Aim: find which of 12 crystals that contain sulfur reaches a volume per atom of 20.31 Å³, give or take 0.40 Å³. Method r2SCAN, program GPAW, one crystal at a time. The mean atomic mass of each candidate, known before the search:

| candidate | structure | mean atomic mass (u) |
|---|---|---|
| Sn4Te2SeS | Pm | 105.1 |
| InS | NiAs type | 73.4 |
| NaAuH2S2 | Pm | 47.7 |
| ZrSiS | P4/nmm | 50.5 |
| TaNbCS | Imm2 | 79.5 |
| Cd2SeS | R3m | 84.0 |
| ZrHfTi2S8 | C222 | 51.8 |
| Cu2ZnSnS4 | Ama2 | 54.9 |
| InS | wurtzite | 73.4 |
| CdPbS2 | I4/mcm | 95.9 |
| Mg3ZnS4 | P4/mmm | 33.3 |
| NaCu4SeS3 | P3m1 | 50.3 |

For crystals that contain sulfur, earlier results suggest that the volume per atom is mostly larger where the mean atomic mass is higher. I pick candidates on that basis.

1. I start with Mg3ZnS4: 17.30 Å³.
2. The result is too low. Next is NaAuH2S2, with a mean atomic mass of 47.7 u, which is higher. It gives 17.52 Å³.
3. Too low. I switch to a higher mean atomic mass, choosing Cu2ZnSnS4 at 54.9 u: 20.04 Å³.

That is within tolerance: Cu2ZnSnS4 gives 20.04 Å³. Total: three runs.